**Target band gap in crystals of space group R-3 that contain oxygen**

Target: a band gap of 0.94 eV, within 0.20 eV. Candidates: 10 crystals of space group R-3 that contain oxygen. Method: PBE+D3(BJ) in CP2K 2026.2, one candidate at a time. For each candidate, the mean nearest-neighbour distance is known from earlier calculations. The table shows these values.

| candidate | mean nearest-neighbour distance (Å) |
|---|---|
| CaZnC2O6 | 1.488 |
| CdSnO3 | 2.112 |
| MgSnO3 | 2.060 |
| ZnSnO3 | 2.048 |
| ZnSiO3 | 1.825 |
| Al2O3 | 1.849 |
| AlGaO3 | 1.891 |
| MgGeO3 | 1.918 |
| MgSiO3 | 1.823 |
| GaInO3 | 2.006 |

For crystals of space group R-3 that contain oxygen, earlier results link the two properties. Those with a larger mean nearest-neighbour distance mostly have a smaller band gap. The next candidate is chosen on this basis.

The first candidate is MgSiO3. Its band gap comes out as 5.76 eV. Above the target, so we move to a larger mean nearest-neighbour distance. CdSnO3 has 2.112 Å and gives 0.84 eV. The search is complete. This is the crystal it was looking for.